Which of 10 crystals that contain selenium has a lattice thermal conductivity at 300 K of 20.00 W/(m K), within 0.70 W/(m K)? This was determined by calculating the lattice thermal conductivity at 300 K of one candidate at a time in VASP 6.6.1 with r2SCAN. Values of mean atomic mass are known in advance for all candidates and are shown below.

| candidate | mean atomic mass (u) |
|---|---|
| Zn4SeS3 (P-43m) | 54.58 |
| MgGa2Se4 (I-42m) | 68.52 |
| Mg2SeS (P3m1) | 39.91 |
| Ca2MgSe3 (P-3m1) | 56.90 |
| CsYSe2 (R-3m) | 94.94 |
| Zn2BeTeSe2 (P3m1) | 70.89 |
| Rb2Se (antifluorite) | 83.30 |
| Zn2BeSe2S (Imm2) | 54.96 |
| MgBe3Se4 (P-43m) | 45.90 |
| Na6SeS2 (I4/mmm) | 31.23 |

Previous results on crystals that contain selenium were used as a guide. For these, a higher mean atomic mass has mostly been accompanied by a lower lattice thermal conductivity at 300 K.

1. Starting with Zn2BeSe2S, a value of 15.44 W/(m K) is found.
2. Too low a value is obtained, so the search moves to a lower mean atomic mass. Mg2SeS, at 39.91 u, gives 19.64 W/(m K).

The result lies within tolerance, so this is the crystal being searched for.